At which biaxial strain in the plane normal to [001] does the volume per atom of ZnO (wurtzite) come to 11.91 Å³, within 0.02 Å³? Runs with PBE in the unnamed plane-wave code were made to find out. Runs were possible only at the following settings: -3, -1.8, -1.2, -0.6 and 0 %.

A first run at 0 % gave 12.33 Å³. With the value so far too high, the search moved to the side indicated by the physics, because stretching a crystal usually gives it more volume. The run at -0.6 % gave 12.25 Å³.

The last two runs, joined by a straight line, met the target near -3.15 %. The next run used -3 %, as near as was available, and gave 11.91 Å³. The value lay within the tolerance, which ended the search.